# Selecting from films with (110) faces by electron affinity

Question: which of 12 films with (110) faces has an electron affinity of 2.43 eV, within 0.09 eV? The electron affinity is calculated for one candidate at a time with LDA in Quantum ESPRESSO. The structures used here were first relaxed with PBEsol.

Band gap of each candidate, from earlier calculations:

| candidate | crystal structure | film | band gap (eV) |
|---|---|---|---|
| Si(110) | diamond | 15.4 Å, H-capped | 0.765 |
| In2AsP(110) | – | 9 Å, P at the surface | 0.792 |
| ScAlN2(110) | P4/mmm | 8.6 Å | 1.270 |
| SiO2(110) | – | 12 Å, O at the surface | 3.892 |
| HfO2(110) | I4_1/amd | 7.0 Å | 3.370 |
| AlAgSe2(110) | I-42d | 10.4 Å | 1.582 |
| Ti3Sn3Se2S10(110) | – | 8 Å, Se at the surface | 0.505 |
| Zn5S3O2(110) | – | 10 Å, O at the surface | 1.123 |
| BN(110) | – | 8 Å, B at the surface | 2.335 |
| In2Se3(110) | Imm2 | 11.6 Å | 1.066 |
| CuCl(110) | zinc blende | 5.6 Å | 1.456 |
| LiI(110) | rock salt | 4.2 Å | 3.679 |

Guide for the search: in films with (110) faces, earlier results pair a larger band gap mostly with a smaller electron affinity. Starting with In2Se3(110), the electron affinity comes out as 5.00 eV. Since the value is above the target, LiI(110) follows, with its larger band gap of 3.679 eV. It gives 2.46 eV. That matches the target within tolerance. The search ends with this crystal.